### Search among crystals of three elements for a prescribed longitudinal speed of sound

The longitudinal speed of sound of 13 crystals of three elements is computed candidate by candidate at the PET-OMAD-S level in UPET until a value of 7.0 km/s within 0.2 km/s is obtained.

The following table lists the candidates together with their volume per atom, taken from earlier calculations.

```
candidate	structure	volume per atom (Å³)
MgZnSn	half-Heusler	21.257
BaAgBi	P6_3/mmc	32.078
Ta2CS	R-3m	13.439
ScNbO4	P2/c	11.512
Al2HgTe4	I-4	31.597
NbWSi4	P4/mmm	13.879
Mg4TiN4	P-43m	12.413
YScN2	Pmmn	12.735
HfPtGe	half-Heusler	18.964
Ta6AlPt	Pm-3	16.918
HfVN2	R-3m	9.953
GePb2C	Pmn2_1	24.104
CuAuSn2	P-3m1	20.276
```

Earlier results for crystals of three elements show that a larger volume per atom mostly goes with a lower longitudinal speed of sound, and this trend is used to guide the choice of candidates.

For Mg4TiN4, chosen as the starting candidate, the longitudinal speed of sound is found to be 8.8 km/s. A larger volume per atom is sought next because the value is too high, and HfPtGe, with a volume per atom of 18.964 Å³, gives 4.2 km/s. Taking a straight line through the preceding two results, a volume per atom near 14.976 Å³ is predicted. Among the remaining crystals, NbWSi4 (13.879 Å³) is nearest and yields 6.9 km/s. With this value, the target of 7.0 km/s is reached, and this crystal was taken as the answer after three runs.